**Searching crystals that contain aluminium for a desired effective electron mass**

Using PBEsol in ABINIT, we went through 12 crystals that contain aluminium one candidate at a time, looking for one with an effective electron mass of 0.461 mₑ, within 0.020 mₑ. The following table collects the band gap for each candidate, as obtained in earlier calculations.

```
candidate                 band gap (eV)
LaAlO3 (R-3c)                      3.96
AlIn2AsP2 (I-4m2)                  0.85
RbHf2AlO6 (P4/mmm)                 2.38
AlGa2As3 (P6_3mc)                  0.70
AlGa2Sb2P (I-4m2)                  0.45
Al5As2P3 (R3m)                     1.23
Al2InSbAs2 (I-4m2)                 0.63
Al2Ga3N5 (R3m)                     2.29
YAlInN3 (C2/m)                     1.59
Al3InAs2P2 (P-4m2)                 1.21
Al2GaP2N (Cm)                      0.38
YAlO3 (cubic perovskite)           2.83
```

We are guided by earlier results for crystals that contain aluminium, in which a larger band gap mostly came with a larger effective electron mass.

The search starts with Al2InSbAs2, which gives 0.068 mₑ. Being below the target, this calls for a candidate with a larger band gap. YAlO3, at 2.83 eV, gives 0.447 mₑ. The search ends with YAlO3, which gives 0.447 mₑ and so meets the target after two runs.